# Crystals that contain potassium: selection by elastic constant C33

Objective: an elastic constant C33 of 23.2 GPa ± 2.0 GPa among 9 crystals that contain potassium. Method: PBEsol in VASP 6.6.1, one candidate per run.

The mean nearest-neighbour distance of each candidate is known from earlier calculations and is listed below.

| candidate | mean nearest-neighbour distance (Å) |
|---|---|
| K2NiO2 (I4/mmm) | 2.093 |
| KLaS2 (R-3m) | 2.966 |
| KNaCl2 (P4/mmm) | 2.989 |
| K2HgSnTe4 (I-42m) | 3.000 |
| K2Be2AsP (P-6m2) | 2.578 |
| KTlI2 (P-3m1) | 3.479 |
| KN2 (I4/mmm) | 1.676 |
| K4CdBi2 (R-3m) | 3.233 |
| KInTe2 (I4/mcm) | 3.028 |

Earlier results for crystals that contain potassium show that those with a larger mean nearest-neighbour distance mostly have a lower elastic constant C33. This guides the choice of candidates. Starting with K4CdBi2, the calculated elastic constant C33 is 27.6 GPa. Above target. The next candidate, KTlI2, has a larger mean nearest-neighbour distance of 3.479 Å and returns 23.5 GPa. That matches the target of 23.2 GPa, so this crystal is the one sought. The search is complete after two runs.